This search determines the biaxial strain in the (001) plane that brings the mean nearest-neighbour distance of W2Mo2Se7S (Pm) to 2.5073 Å, within 0.0020 Å. Calculations use r2SCAN+D3(BJ) and are performed in VASP. Runs are available only at the following settings: 0, +1.5, +3 and +4.5 %.

At 0 %, the calculated value is 2.4960 Å. The current result is too low. It is known that stretching a crystal usually moves its atoms apart. Accordingly, +1.5 % is chosen next. Result: 2.5065 Å. The tolerance is met. No further runs are made.